### AlAgO2 (P6_3/mmc): finding the strain along [0001] under uniaxial stress that gives the wanted mean nearest-neighbour distance

Here we look for a strain along [0001] under uniaxial stress that brings the mean nearest-neighbour distance of AlAgO2 (P6_3/mmc) to 1.9617 Å. The tolerance is 0.0010 Å. The runs use LDA in SIESTA. Keep the available settings in mind. They are 0, +1, +2 and +3 %, and nothing in between.

At 0 %, the first run gives 1.9472 Å. With the value too low, we look to what we know: stretching a crystal usually moves its atoms apart. This points to +2 %, which gives 1.9614 Å. The search ends here, after two runs, since this result meets the target within the tolerance.